Search among antimony-doped crystals for a target substitution energy

The question was which of 8 antimony-doped crystals had a substitution energy of 5.090 eV, within 0.200 eV. It was answered by r2SCAN+D3(BJ)-ATM calculations in the unnamed code, one candidate after another.

Before the search, the distance to the site's neighbours of each candidate was already known from earlier calculations:

\begin{tabular}{lrrr}
\hline
candidate & crystal structure & defect & mean distance to neighbours (Å) \\
\hline
Hf3TiO8 & P-43m & Sb-doped, cell of 48 atoms & 2.01 \\
Cu2AgPS4 & Pmn2\_1 & Sb-doped, cell of 32 atoms & 2.54 \\
ZrGeTe4 & Cmc2\_1 & Sb-doped, cell of 36 atoms & 2.92 \\
In2Si2O7 & Fd-3m & Sb-doped, cell of 44 atoms & 1.96 \\
GaS & R-3m & Sb-doped, cell of 52 atoms & 2.56 \\
Sr3Ti2O7 & I4/mmm & Sb-doped, cell of 48 atoms & 1.96 \\
Sn4As3P & Pm-3m & Sb-doped, cell of 32 atoms & 2.85 \\
SiC & P6\_3mc & Sb-doped, cell of 32 atoms & 2.06 \\
\hline
\end{tabular}

Among antimony-doped crystals, a larger distance to the site's neighbours mostly went with a lower substitution energy in earlier results, and the search made use of this. The search began with Sb-doped Sr3Ti2O7, whose substitution energy came out as 6.543 eV. The value exceeded the target, so the search moved to a larger distance to the site's neighbours, taking Sb-doped SiC (2.06 Å). It gave 5.183 eV. The value was within the tolerance, so this crystal was taken as the result of the search.